## Selection of a crystal with a chosen shear modulus from crystals of space group P1

This search runs through 11 crystals of space group P1 to find a shear modulus of 29 GPa, allowing 1 GPa. Calculations with GFN1-xTB in tblite are done for one crystal at a time. The volume per atom of each candidate is known from earlier calculations and is listed below.

| candidate | volume per atom (Å³) |
|---|---|
| Co2Ni2Si3Ge | 12.9 |
| Al3Ga3AsP5 | 22.0 |
| AlGaInAs3 | 23.4 |
| Si3Ge5SnPb | 25.4 |
| HfSi4PbN8 | 12.1 |
| Si8GeSnC10 | 11.5 |
| ZrSi4GeN8 | 11.2 |
| Si4Ge6SnPb | 25.1 |
| Al2Ga3InP6 | 22.5 |
| Al3Ga3As4P2 | 22.4 |
| Ga4InAs2P3 | 23.3 |

In earlier results for crystals of space group P1, the volume per atom and the shear modulus mostly move in opposite directions: a larger volume per atom comes with a lower shear modulus. The search uses this. The search starts with Al2Ga3InP6, which gives 36 GPa. This is too high, so a crystal with a larger volume per atom is next: AlGaInAs3, with 23.4 Å³. It gives 21 GPa. By a linear estimate from the last two results, the target corresponds to a volume per atom near 22.9 Å³. Ga4InAs2P3, with 23.3 Å³, is the closest remaining candidate and gives 34 GPa. No crystal was found. The volume per atom sought lies between 23.3 Å³ and 23.4 Å³, according to the results obtained and the rule that directed the search. There is no untried candidate within these bounds. Of the crystals computed in three runs, Ga4InAs2P3 came closest, with 34 GPa.